This report follows a search among 16 crystals that contain palladium. The target is a density of 12.4 g/cm³ within 0.2 g/cm³, and we calculate each candidate with LDA in VASP 6.6.1.

Each candidate comes with a known mean atomic mass, listed below.

```
candidate    structure  mean atomic mass (u)
InPd12Pb3        Im-3m                125.84
ScPd2Sn        Heusler                 94.13
Ni3PdSiGe3          Pm                 66.06
CuPd3           I4/mmm                 95.70
PdBi2           I4/mmm                174.79
Co3Pd4            C2/m                 86.07
Fe2NiPdB4           Pm                 40.01
PdTeSe            P3m1                104.33
Pd4Ge2SnPb          Pm                112.11
Fe3Pd4Pt        I4/mmm                 98.54
Pd8Ge4SnPb3         Cm                117.64
Pd3PtGe4            Pm                100.61
Fe5Co3Pd2       P4/mmm                 66.89
NiPd2IrSi4          Pm                 72.01
LiCdAu2Pd4        Pmmm                117.37
InCuPd            P3m1                 94.93
```

The search relies on earlier results for crystals that contain palladium, in which a higher mean atomic mass mostly comes with a higher density.

Our first calculation, for Co3Pd4, yields a density of 11.3 g/cm³.

Too low. We therefore turn to PdTeSe, whose mean atomic mass is higher at 104.33 u, and obtain 8.3 g/cm³.

PdTeSe does not follow the rule of thumb: its result moves away from the target. Other factors besides mean atomic mass play a part, and we keep searching. To bring the value up, we take PdBi2, a crystal with a higher mean atomic mass of 174.79 u. The result is 12.3 g/cm³.

With this result the crystal matches 12.4 g/cm³, and the search stops after three runs.